Among 11 sheets that contain vanadium, we seek one whose work function is 4.591 eV, within 0.040 eV. Calculations with PBE+D3(BJ) in GPAW check the candidates one at a time. Earlier calculations supply one number per candidate: its mean nearest-neighbour distance. The table gives these numbers.

```
candidate          form  mean nearest-neighbour distance (Å)
VPt3Se8    single layer                                2.515
Hf2VS6         2 layers                                2.453
VAlTe4     single layer                                2.732
HfTaVSe6   single layer                                2.569
HfVS4      single layer                                2.424
VWS4       single layer                                2.366
VTe2           2 layers                                2.674
VCl3       single layer                                2.374
VSbSe4         2 layers                                2.517
VSn2Se3S3      2 layers                                2.513
VSeS           2 layers                                2.393
```

Among sheets that contain vanadium, a larger mean nearest-neighbour distance mostly goes with a smaller work function, according to earlier results. The search uses this to pick the next candidate.

The first candidate is VSbSe4. Its work function comes out at 5.310 eV. The result is above the target. We turn to a crystal with a larger mean nearest-neighbour distance: VTe2, at 2.674 Å. Its result is 4.577 eV. The result is within the tolerance of the target value. This crystal is the answer.